The aim is to identify, from 11 crystals that contain magnesium, a crystal whose band gap equals 1.123 eV with a tolerance of 0.100 eV. Candidates are calculated one after another with WC in FLEUR. The crystal structures had previously been relaxed with r2SCAN.

The mean atomic mass, already known for every candidate, is listed below.

| candidate | mean atomic mass (u) |
|---|---|
| MgS2 (P6_3/mmc) | 29.5 |
| CaMg2Bi2 (P-3m1) | 101.3 |
| Mg2ZrTiO6 (P4/mmm) | 28.4 |
| MgZn3O4 (P3m1) | 35.6 |
| MgBe4Au3 (R3) | 81.4 |
| MgCdO2 (P3m1) | 42.2 |
| Ca2MgWO6 (Fm-3m) | 38.4 |
| Mg3ZnO4 (P-43m) | 25.3 |
| MgPbSeS (Pmm2) | 85.6 |
| SrMg2Pb (P4/mmm) | 85.9 |
| Mg4SiSnO8 (F-43m) | 26.6 |

In the case of crystals that contain magnesium, earlier work shows that a higher mean atomic mass is largely associated with a smaller band gap, and the search is steered accordingly. The search starts with SrMg2Pb, yielding 0.000 eV. As this falls short of the target, a crystal with a lower mean atomic mass is chosen next: MgCdO2, with 42.2 u, which gives 0.776 eV. Since the result lies below the target, the next candidate should have a lower mean atomic mass. The choice is MgZn3O4 (35.6 u), giving 1.133 eV. The target is reproduced within the tolerance, and this crystal is accordingly selected.